Which biaxial strain in the (0001) plane gives Sc3In2N5 (R-3m) an effective hole mass of 0.613 mₑ, within 0.010 mₑ? Runs with PBEsol in VASP 6.6.1 are carried out until this is settled. Each run must use one of the following settings: -3, -1.5, 0, +1.5 and +3 %.

The first run, at 0 %, gives 0.401 mₑ. Too low so far. To find out which way the value moves, we try +1.5 % and obtain 0.573 mₑ.

The result approached the target but did not reach it. The next run, at +3 %, gives 0.611 mₑ. The result falls within the tolerance, and the search stops after three runs.